**A target minimum direct gap among crystals that contain tellurium**

We want to find, among 13 crystals that contain tellurium, a crystal whose minimum direct gap is 3.359 eV, allowing 0.100 eV. The minimum direct gap is calculated for one candidate after another with PBEsol in CP2K. Before these calculations, the structures had been relaxed with a different method, r2SCAN. The table below lists the known mean atomic mass of each candidate.

| candidate | mean atomic mass (u) |
|---|---|
| WTeO6 (P2/m) | 50.9 |
| CaTeO4 (Cmcm) | 38.6 |
| Li2SnTeO6 (R3) | 35.6 |
| Cd6HgTe6Se (Cm) | 122.8 |
| GePb4Te5 (R-3m) | 153.9 |
| CdTe (wurtzite) | 120.0 |
| Mg3Cd3Te5Se (P3m1) | 93.9 |
| BaMgTe2O7 (Ama2) | 48.1 |
| ZnTe (P6_3mc) | 96.5 |
| LiTaTeO6 (Imma) | 45.7 |
| MoTeO6 (P4/mbm) | 39.9 |
| Li2ZrTeO6 (R3) | 32.9 |
| MgSn2TeO6 (Fm-3m) | 48.5 |

Earlier results for crystals that contain tellurium show that those with a higher mean atomic mass mostly have a smaller minimum direct gap, and this guides the choice. The first candidate is Cd6HgTe6Se, and its minimum direct gap comes out as 0.208 eV. The value falls short, so we go to Li2ZrTeO6, whose mean atomic mass of 32.9 u is lower. We obtain 3.418 eV. This is the crystal we were looking for, and the search ends here.